## Target volume per atom of FeNiPt2 (Cmmm): determination of the biaxial strain in the (001) plane

Calculations with CHGNet 0.3.0 in the chgnet package determine the biaxial strain in the (001) plane at which the volume per atom of FeNiPt2 (Cmmm) comes to 13.671 Å³, within 0.010 Å³. The choice of setting is restricted to -1, 0, +1 and +2 %.

Starting at 0 % gives 13.501 Å³. With the value too low and given that stretching a crystal usually gives it more volume, the next run uses +2 %. It gives 13.666 Å³. The result is within the tolerance, so the search stops here, after two runs.